Choosing the biaxial strain in the (100) plane for GeSiC2 (P-4m2) to reach a set bulk modulus

This search looks for the biaxial strain in the (100) plane that brings the bulk modulus of GeSiC2 (P-4m2) to 216.05 GPa, with a tolerance of 3.00 GPa, using PBEsol calculations run in Quantum ESPRESSO 7.5. The available settings for this search are -2, -1, 0, +1 and +2 %, so the answer has to be taken from these alone.

At +1 %, the starting point, the result is 190.22 GPa.

The value is below the target. Since one run alone does not indicate the direction, we try 0 %, which gives 204.06 GPa.

A straight line through the last two runs reaches the target at about -0.9 %. The nearest available setting is -1 %, which gives 218.06 GPa.

This lies within the tolerance, which completes the search.

For reference, every run from the preceding steps is collected here in chronological order.

```
strain (%)  bulk modulus (GPa)
1                       190.22
0                       204.06
-1                      218.06
```